### Finding the pressure that sets the band gap of GaInCu2S4 (I-42m)

At what pressure does the band gap of GaInCu2S4 (I-42m) reach 0.679 eV, to within 0.010 eV? We answer this with calculations using r2SCAN in VASP. Runs are available at 0, 1.5, 3, 4.5 and 6 GPa only, so the answer must be sought among these settings.

At 0 GPa the calculation gives 0.608 eV.

With the first run made at a limit of the range and its value too low, settings on only one side are left for consideration. 1.5 GPa is selected next. The result is 0.679 eV.

We are within the tolerance, so the search is complete.